For Pt2SnSe4S2 (single layer), the question was at which share of Se replaced by Te its lattice parameter a would equal 6.64 Å, within 0.01 Å. It was answered with PBEsol calculations run in Quantum ESPRESSO. Runs were possible only at 0, 25, 50, 75 and 100 %.

The starting point was 50 %, where the value came out as 6.49 Å. Since the result was too low and a single run did not show the direction, 0 % was tried next. The value there was 6.34 Å. A linear estimate from the last two runs put the target at about 100 %, so the next run was at 100 %, the closest setting available. It gave 6.64 Å. Since this lay within the tolerance, the search was complete.

The table below gives the full list of runs described above, ordered as they were made.

| share replaced (%) | a (Å) |
|---|---|
| 50 | 6.49 |
| 0 | 6.34 |
| 100 | 6.64 |